# Finding the biaxial strain in the (110) plane that gives Sr2GaSbO6 (Fm-3m) the wanted minimum direct gap

Calculations with GPAW at the HSE06@PBE level are employed to determine the biaxial strain in the (110) plane at which the minimum direct gap of Sr2GaSbO6 (Fm-3m) equals 2.610 eV within 0.030 eV. The structures had been optimised beforehand with PBEsol, a different method from that of the present calculations. In practice this question can only be addressed at -1, 0, +1 and +2 %, since these are the only settings at which runs are possible.

The opening run is made at 0 % and returns 2.805 eV. The result exceeds the target, but one run alone does not reveal which way to move, so a further calculation at -1 % follows and gives 2.964 eV.

A straight line through the last two runs reaches the target at about +1.2 %, and the nearest available setting, +1 %, gives 2.609 eV. This lies within the tolerance, and the search ended there.